This search looks for the thickness of a film with (101) faces at which the band gap of BeO (P4_2/mnm) equals 5.571 eV, with a tolerance of 0.010 eV. The calculations are done with PBEsol in the unnamed plane-wave code. Runs can be performed at 4.6, 7, 9.3 and 11.6 Å and at no other settings.

Run one is made at 4.6 Å and gives 5.338 eV. A value too low at the extreme setting leaves settings on one side only. Of these, 9.3 Å comes next. Its result is 5.571 eV. This meets the tolerance. The search is complete.